## Finding a crystal with a chosen effective electron mass among crystals that contain aluminium

Calculations with WC in SIESTA are made for one candidate after another, to find which of 11 crystals that contain aluminium has an effective electron mass of 0.36 mₑ within 0.02 mₑ.

For each candidate, previous calculations provide the band gap, as shown below.

| candidate | band gap (eV) |
|---|---|
| AlGa6As3P4 (R3m) | 1.0 |
| ScAlGaBiO6 (R3) | 2.7 |
| GaAlAs2 (Cm) | 1.1 |
| LaAlO3 (cubic perovskite) | 3.4 |
| Al2CuAuSe4 (I-4) | 0.7 |
| LiAlS2 (P3m1) | 1.4 |
| ScZn2Al3O8 (R-3m) | 3.7 |
| AlInAs2 (I-42d) | 0.8 |
| Zn2AlInO5 (P6_3/mmc) | 1.7 |
| AlGa2As2P (P3m1) | 1.0 |
| Al3InN4 (Pm-3m) | 2.0 |

Previous calculations on crystals that contain aluminium show a tendency for the effective electron mass to be larger when the band gap is larger, and this informs the selection. For the first candidate, AlInAs2, the effective electron mass is found to be 0.05 mₑ. The result falls short of the target, so the search turns to a larger band gap. With ScAlGaBiO6, whose band gap is 2.7 eV, the value is 0.65 mₑ. Drawing a straight line through the two latest results gives a band gap of about 1.8 eV. Zn2AlInO5, with 1.7 eV, is closest among those left and yields 0.25 mₑ. By a linear estimate from the last two results, the target corresponds to a band gap of about 2.0 eV. The nearest remaining candidate is Al3InN4, at 2.0 eV. It gives 0.37 mₑ. This matches the target of 0.36 mₑ within the tolerance, so the search is complete.